For H4CSN2 (P2_1/c), the pressure is sought at which the minimum direct gap equals 4.180 eV to within 0.020 eV. The runs were made in VASP with LDA. All calculations were performed on structures previously relaxed with HSE06+D3. Calculations can be carried out only at the following settings: 0, 2, 4 and 8 GPa.

A first run was made at 4 GPa, giving 3.969 eV.

This value is too low, and from a single run the direction of the correction cannot be told, so a second run was made at 0 GPa. It gave 4.193 eV.

The result lies within the tolerance of the target, and no further runs are made. In total, two runs were required.